The aim here is to find the pressure at which ZrTi2MoN4 (R3m) has a volume per atom of 10.28 Å³ to within 0.01 Å³. We address this with PBE in CP2K 2026.2. Runs are available at 0, 1.5, 3 and 4.5 GPa and at no other settings.

A first run at 3 GPa returns 10.23 Å³. The value so far is too low. Since pressure lowers the volume per atom, the next run moved to 1.5 GPa, which gave 10.28 Å³. The result falls within the tolerance, so this setting is the one we keep.